**Locating the strain along [0001] under uniaxial stress at which Al2Ga2Sb3As (R3m) reached the desired mean nearest-neighbour distance**

The search concerned Al2Ga2Sb3As (R3m): at which strain along [0001] under uniaxial stress would its mean nearest-neighbour distance be 2.5489 Å, within 0.0005 Å? It was carried out with LDA in CP2K. No settings other than -2.25, -1.5, -0.75 and 0 % could be used for the runs.

Starting at 0 %, the calculation gave 2.5552 Å. The value obtained so far was too high. Since stretching a crystal usually moves its atoms apart, the next run used −1.5 %, which gave 2.5488 Å. The result was therefore close enough to the target of 2.5489 Å, and no further runs were made. Between the runs, a value of exactly 2.5489 Å was estimated to lie at about −1.477 %.